Identification of a crystal with a specified volume per atom among crystals that contain germanium

The aim is to identify which of 13 crystals that contain germanium has a volume per atom of 16.75 Å³ within 0.70 Å³. Candidates are calculated one after another with PBE in VASP. For all candidates, the mean atomic mass is available in advance, as listed below.

```
candidate           mean atomic mass (u)
NaGe (I4_1/acd)                       48
ZrNbSi2Ge2 (C2)                       64
Pd5IrSi2Ge (Amm2)                     95
LaFe2SiGe (P4/nmm)                    70
SiGeSnPbO8 (P2)                       46
TaWGe4 (Cmmm)                        109
GeSnTeSe (Cm)                         99
Si3GeO8 (C2/m)                        24
Ge4SN4O (Cm)                          39
Ge5SnN8 (R-3m)                        42
Si2Ge2SnC (P3m1)                      55
GeSnSb2 (P-3m1)                      109
NiPtRu2Ge4 (Pm)                       93
```

Candidates are selected using a trend found in earlier results for crystals that contain germanium: those with a higher mean atomic mass mostly have a larger volume per atom.

1. The calculation of SiGeSnPbO8 is carried out first and gives 10.95 Å³.
2. The last result falls short of the target. A candidate with a higher mean atomic mass is therefore calculated: LaFe2SiGe (70 u), which yields 16.93 Å³.

With this result inside the tolerance, the crystal is identified as the one sought, after two runs.